## A search over films that contain cadmium for a given ionisation energy

The question here is which of 12 films that contain cadmium has an ionisation energy of 5.800 eV, within 0.030 eV. The ionisation energy is calculated with LDA in SIESTA 5.4.2, one candidate at a time. The structures used here come from an earlier relaxation with PBEsol, not with the method used for these values. Here is the band gap of each candidate, as known from earlier calculations:

| candidate | crystal structure | film | band gap (eV) |
|---|---|---|---|
| Na2CdSnTe4(100) | I-42m | 12.3 Å | 0.717 |
| Cd3Hg2Se5(100) | I-4m2 | 8.7 Å | 1.086 |
| ZnCdO2(11-20) | P3m1 | 6.8 Å | 1.023 |
| MgCdSe2(11-20) | P3m1 | 6.4 Å | 2.247 |
| Mg2Zn3CdO6(10-10) | P31m | 9.9 Å | 1.653 |
| ZnCd3Se2S2(010) | Cm | 8.3 Å | 1.941 |
| ZnCdSe2(010) | Cm | 6.2 Å | 2.051 |
| MgZnCd2O4(11-20) | P3m1 | 5.1 Å | 1.168 |
| MnZnCdTe3(010) | Imm2 | 8.8 Å | 0.352 |
| CdHgTeS(11-20) | R3m | 6.6 Å | 1.220 |
| Zn4CdTe5(11-20) | R3m | 8.7 Å | 1.873 |
| MgCdF4(100) | Cmmm | 10.4 Å | 3.011 |

In earlier results for films that contain cadmium, the ones with a larger band gap were mostly also the ones with a higher ionisation energy, and that guided the order of the search.

The first calculation, for MnZnCdTe3(010), gave 4.927 eV. That is too low, so the next candidate has a larger band gap: Cd3Hg2Se5(100), with 1.086 eV. It gave 5.811 eV. Since that is close enough to 5.800 eV, this crystal is the one the search was meant to find, and the search ends after two runs.